**Which share of Rh replaced by Ag gives Rh (fcc) the density of states near the Fermi level we want?**

The task is to find the share of Rh replaced by Ag at which Rh (fcc) has a density of states near the Fermi level of 0.75 states/eV per atom, within 0.05 states/eV per atom. I use PBEsol in GPAW for the calculations. I can only run the calculations at 0, 50, 75 and 100 %, so the answer must be picked from these settings.

Starting at 0 %, I obtain 1.37 states/eV per atom.

Because the first setting was already the last one available in its direction, a value that is too high leaves me with one side to search. I pick 75 % and obtain 0.78 states/eV per atom.

That is close enough to 0.75 states/eV per atom, and the search ends.